Target for NbVO4 (Pmma): transverse strain of 0.57 %, tolerance 0.10 %. The setting varied is strain along [010] under uniaxial stress. Calculations use MACE-MPA-0 in MACE 0.3.16. The available settings are -3, -1.5, +1.5 and +3 %, and no others can be run.

Run 1: +3 %, result -1.06 %. Current result: too low. Because a crystal that is stretched in one direction usually shrinks across it, +1.5 % is the setting to try next. The run gives -0.53 %. Straight-line estimate: -1.6 %. Next run at -1.5 %, the nearest available, returns 0.55 %. That meets the target of 0.57 % within tolerance. Search closed after three runs.

All runs described above are listed below in the order they were made.

```
strain (%)  transverse strain (%)
3                           -1.06
1.5                         -0.53
-1.5                         0.55
```